Below, the share of Ti replaced by Hf is varied for TiTe (WC type) until its density of states near the Fermi level lies within 0.02 states/eV per atom of 0.52 states/eV per atom. The calculations were done in the unnamed code with r2SCAN. Keep in mind that runs exist for 0, 50, 83.3 and 100 % only.

At 83.3 %, the first run gives 0.25 states/eV per atom. This value is too low. With only one run we cannot tell in which direction to move, so we try 100 % next and get 0.18 states/eV per atom. From a linear estimate based on the last two runs, the target should lie at about 19 %. Running at 0 %, the closest available setting, gives 0.51 states/eV per atom. The result lies within the tolerance, and no further runs are needed.